The question here is at which pressure the density of CsRbPb2I6 (P4/mmm) reaches 5.47 g/cm³, within 0.06 g/cm³. I answered it with PET-MAD-S 1.6 calculations in UPET. I should say that runs are possible at 0, 1.5, 3, 4.5 and 6 GPa and at nothing in between.

At 0 GPa, the first calculation gave 4.55 g/cm³.

The value so far is too low. Since pressure raises the density, the next setting belongs on the side that corrects this, so I tried 1.5 GPa, which gives 4.93 g/cm³.

Going by a straight line through the last two points, the target should be reached near 3.6 GPa. The nearest available setting, 3 GPa, gave 5.23 g/cm³.

A linear estimate from the last two runs gives about 4.2 GPa. The next run was therefore at 4.5 GPa, the nearest available setting, with a result of 5.48 g/cm³.

This result is close enough to 5.47 g/cm³, so no further runs are needed. The search took four runs in total.